The question for Pt (fcc) is which biaxial strain in the (001) plane gives a density of 20.80 g/cm³ within 0.01 g/cm³. Runs with PBE in VASP 6.6.1 settle it. Runs are possible only at -1.5, -1, -0.5 and 0 %, so the answer is limited to these settings.

The search begins at 0 %, which gives 20.74 g/cm³.

The value so far is too low. Since stretching a crystal usually lowers its density, the next run moves to −0.5 %. It gives 20.79 g/cm³.

That meets the target of 20.80 g/cm³ within the tolerance. The search ends after two runs.